**Finding the strain along [0001] under uniaxial stress that gives TeO3 (R-3c) a chosen maximum zone-centre phonon frequency without LO shift**

Using PBEsol in VASP 6.6.1, we look for the strain along [0001] under uniaxial stress at which the maximum zone-centre phonon frequency without LO shift of TeO3 (R-3c) equals 779.1 cm⁻¹ to within 0.9 cm⁻¹. We can run the calculation at 0, +1, +2 and +3 %, and at no other setting.

A first run at 0 % yields 797.4 cm⁻¹. Because the first run already sat at the end of the range and came out too high, every remaining setting lies on one side of it. We therefore continued with +2 % and obtained 785.5 cm⁻¹. A linear estimate from the last two runs puts the target near +3.1 %. We run at +3 %, the closest setting available, and get 778.8 cm⁻¹. That is close enough to the target of 779.1 cm⁻¹, and the search stops after three runs.